At which biaxial strain in the (0001) plane does ScGaInN3 (P3m1) have a density of 6.729 g/cm³? A deviation of up to 0.010 g/cm³ is accepted. The search uses PET-MAD-S 1.6+D3(BJ) calculations run in UPET 0.3.1. No runs can be made at settings other than 0, +0.75, +1.5 and +2.25 %.

The search starts at 0 %. The result is 6.880 g/cm³.

The current value is too high. It is known that stretching a crystal usually lowers its density. The next setting is chosen on that basis. The run uses +1.5 %. It gives 6.729 g/cm³.

This matches the target of 6.729 g/cm³ closely enough. The search ends.